The goal is to find, among 15 crystals that contain tungsten, a crystal with a maximum zone-centre phonon frequency without LO shift of 912.1 cm⁻¹. A deviation of 30.0 cm⁻¹ is accepted. The maximum zone-centre phonon frequency without LO shift of each candidate is computed separately with PBE in VASP. The mean nearest-neighbour distance of each candidate is known from earlier calculations. The values are listed below.

| candidate | mean nearest-neighbour distance (Å) |
|---|---|
| VWCO (P3m1) | 1.947 |
| Nb2W (P-3m1) | 2.817 |
| TiCuRuW (P4mm) | 2.609 |
| WMo2 (Fmmm) | 2.742 |
| IrWO4 (Cmmm) | 1.987 |
| TaW2Mo (P2/m) | 2.757 |
| Sr2ZnWO6 (Fm-3m) | 2.130 |
| WMoO6 (P4/mmm) | 1.912 |
| MgZn2WO6 (I4/m) | 1.977 |
| RuW2 (P-3m1) | 2.696 |
| Al2NiW (Heusler) | 2.626 |
| CuIrW2 (Pmm2) | 2.717 |
| WO3 (P4/nmm) | 1.841 |
| WTeO6 (R-3) | 1.919 |
| TaW2 (Fmmm) | 2.753 |

Among crystals that contain tungsten, a larger mean nearest-neighbour distance mostly goes with a lower maximum zone-centre phonon frequency without LO shift. The search uses this rule to choose the next candidate.

1. The search begins with CuIrW2, which gives a maximum zone-centre phonon frequency without LO shift of 223.1 cm⁻¹.
2. The result falls short of the target. So we choose WTeO6, whose mean nearest-neighbour distance is smaller at 1.919 Å. Its result is 921.5 cm⁻¹.

This crystal meets the requirement. The search ends after two runs.